Which of these 14 crystals of space group P3m1 has an effective electron mass of 0.200 mₑ, within 0.030 mₑ? We find out by calculating one candidate after another with PBEsol in the unnamed plane-wave code.

Earlier calculations give the band gap for each candidate, as follows.

| candidate | band gap (eV) |
|---|---|
| Sc4InBN6 | 0.990 |
| Zn3CdS4 | 1.524 |
| Al2In4As5P | 0.313 |
| Zn2Cd4SeS5 | 0.648 |
| GaAgO2 | 0.499 |
| Y3ScAl4In4N12 | 1.509 |
| ScAlIn4As6 | 0.422 |
| RbGaSbH | 0.705 |
| MgCd3Te2Se2 | 0.483 |
| Ba3Sr2Ta2Nb2O15 | 3.127 |
| ScGa5N6 | 2.017 |
| Si3CO8 | 5.104 |
| ZrSi3O8 | 4.648 |
| Ca3SiS | 0.734 |

Among crystals of space group P3m1, a larger band gap has mostly gone with a larger effective electron mass in earlier results, so the search uses that.

1. RbGaSbH first. Its effective electron mass is 0.058 mₑ.
2. The result is below the target, so we move to a larger band gap. Zn3CdS4 has 1.524 eV and gives 0.157 mₑ.
3. On a straight line through the last two points, the target needs a band gap of roughly 1.880 eV. Nearest among those left: ScGa5N6, at 2.017 eV. It gives 0.201 mₑ.

That settles it. This crystal is the one looked for.